Among 14 films that contain silicon, one with a maximum atomic spin moment of 1.01 μB, within 0.10 μB, is sought. Calculations with PBEsol in VASP 6.6.1 are run one candidate at a time.

For each candidate, earlier calculations provide the mean nearest-neighbour distance. These values are given in the table.

| candidate | crystal structure | film | mean nearest-neighbour distance (Å) |
|---|---|---|---|
| CoNiSi2(110) | Pmm2 | 4.3 Å | 2.287 |
| TiVSi2(100) | – | 7 Å, V at the surface | 2.533 |
| ZrFe2Si2(100) | I4/mmm | 7.6 Å | 2.344 |
| Fe3RuSi4(001) | – | 9 Å, Ru at the surface | 2.292 |
| Mo3Si3Se2O10(100) | – | 10 Å, Se at the surface | 1.874 |
| NdAu2Si2(100) | I4/mmm | 4.3 Å | 2.608 |
| ZrCoNiSi2(100) | I-4m2 | 5.6 Å | 2.318 |
| VNi2RuSi4(110) | – | 8 Å, V at the surface | 2.404 |
| VPtSi(110) | half-Heusler | 4.1 Å | 2.391 |
| CoNiPt2Si2(11-20) | R3m | 7.7 Å | 2.276 |
| CoRuSiGe(100) | P2_1 | 9.2 Å | 2.321 |
| NdMn2Si2(100) | I4/mmm | 3.9 Å | 2.468 |
| NiMoSi(110) | half-Heusler | 5.9 Å | 2.353 |
| Co3Pt2Si(110) | – | 11 Å, Si at the surface | 2.498 |

For films that contain silicon, earlier results link the mean nearest-neighbour distance and the maximum atomic spin moment. A larger mean nearest-neighbour distance mostly means a larger maximum atomic spin moment. The choice of candidates follows this rule.

For NdAu2Si2(100), the first candidate, the calculated maximum atomic spin moment is 3.17 μB. The result is above the target. The next choice is CoNiPt2Si2(11-20), with a smaller mean nearest-neighbour distance of 2.276 Å. It gives 0.89 μB. A straight line through the last two results puts the target at a mean nearest-neighbour distance of about 2.293 Å. Of the candidates left, Fe3RuSi4(001) comes nearest, with 2.292 Å. It gives 0.53 μB. The result for Fe3RuSi4(001) went the wrong way. The mean nearest-neighbour distance is clearly not the only factor. The search goes on. Since the value is too low, we move to a larger mean nearest-neighbour distance. The candidate is NiMoSi(110) (2.353 Å), which gives 0.71 μB. Joining the last two results by a straight line points to a mean nearest-neighbour distance near 2.455 Å. NdMn2Si2(100) is nearest among those left, with 2.468 Å, and gives 3.06 μB. The last two results, on a straight line, put the target near 2.368 Å in mean nearest-neighbour distance. The nearest remaining candidate, VPtSi(110) (2.391 Å), gives 0.99 μB. The result is close enough to the target of 1.01 μB. This crystal is the answer, found after six runs.